To identify which of 10 crystals that contain tin had a mean nearest-neighbour distance of 2.90 Å within 0.03 Å, the candidates were calculated individually with PET-OMat-S in UPET.

The candidates are listed below together with their mean atomic mass, which was known in advance.

| candidate | mean atomic mass (u) |
|---|---|
| VNi2Sn (Heusler) | 71.8 |
| SiGe2Sn3 (Imm2) | 88.2 |
| Sr2MnSnO6 (P4/mmm) | 44.5 |
| NiSn (NiAs type) | 88.7 |
| Mg2GeSnN4 (Pc) | 37.0 |
| CaMg2Sn2S5 (I4/mmm) | 48.6 |
| SnPbO3 (Cmcm) | 74.8 |
| Cs2SnPbICl5 (Pmmm) | 89.6 |
| GaSn (I-4m2) | 94.2 |
| SiGe3Sn4 (Pm) | 90.1 |

Earlier work on crystals that contain tin had shown a general tendency for a higher mean atomic mass to accompany a larger mean nearest-neighbour distance, and the search followed this tendency. The first candidate was SiGe2Sn3, whose mean nearest-neighbour distance came out as 2.55 Å. Being too low, the result led to the choice of GaSn, a crystal with a higher mean atomic mass of 94.2 u, which yielded 2.89 Å. With this result the search was complete, as the crystal met the target.